Which of 11 crystals of space group P4/mmm has a volume per atom of 25.5 Å³, within 0.7 Å³? To find out, I calculated the volume per atom of the candidates one at a time with PBEsol in VASP 6.6.1.

The known values of mean atomic mass for the candidates are these:

```
candidate,mean atomic mass (u)
CaBI5,98
Ta4O,148
Ti4CuAg,60
CaScBr5,69
YbY,131
SnSiO4,35
AuSbBr4,106
Ti3Al5,35
SrZrO3,45
MgPbO2,66
KScS2,37
```

To choose the next candidate, I relied on earlier results for crystals of space group P4/mmm: those with a higher mean atomic mass mostly show a larger volume per atom.

I began with Ti4CuAg, whose volume per atom came out as 15.7 Å³.

This value is too low. A higher mean atomic mass was called for, so I chose AuSbBr4, at 106 u, which gave 27.4 Å³.

A straight line through the last two results puts the target at a mean atomic mass of about 99 u. Of the candidates left, CaBI5 comes nearest, at 98 u, and it gave 32.6 Å³.

This went against the rule of thumb: with CaBI5, the value moved further from the target. Evidently the mean atomic mass is not the only factor, and I continued. As the value was too high, I moved to MgPbO2, whose mean atomic mass of 66 u is lower. It gave 13.2 Å³.

As the value was too low, I moved to CaScBr5, whose mean atomic mass of 69 u is higher. It gave 25.6 Å³.

The search can stop here, as this crystal matches the target value, 25.5 Å³.